One of 15 crystals that contain gallium is wanted with a minimum direct gap of 0.968 eV, within 0.100 eV. Candidates are calculated one at a time with vdW-DF-C09, using SIESTA. Before these calculations, the crystal structures had been relaxed with a different method, PBEsol. The following table gives the known mean atomic mass for every candidate.

```
candidate	mean atomic mass (u)
AlGa3AsP3 (R3m)	50.50
GaIn2N3 (Cmcm)	56.90
GaInO3 (Cm)	46.51
Sc2Ga3Sb5 (Imm2)	90.79
AlGaB2N4 (R3m)	21.79
GaAs (wurtzite)	72.32
Al7GaN8 (P4/mmm)	23.17
Al2GaF9 (P4/mmm)	24.56
Ba3GaN3 (P6_3/m)	74.82
Sr2TaGaN4 (P4mm)	60.24
Al3Ga2AsP4 (R3m)	41.92
Al5GaSb6 (P31m)	77.93
Ga3AlN4 (Pm)	36.52
Ga5In3N8 (Pm)	50.32
Ga3AsP2 (I-4m2)	57.67
```

Past results for crystals that contain gallium suggest that a higher mean atomic mass mostly comes with a smaller minimum direct gap. The search leans on that tendency when picking candidates.

To start with, AlGaB2N4 is calculated and gives 3.775 eV. That is too high, so the next candidate should have a higher mean atomic mass: Sr2TaGaN4, with 60.24 u. It gives 0.969 eV. The result sits close enough to the target to settle the matter, and the search ends with this crystal after two runs.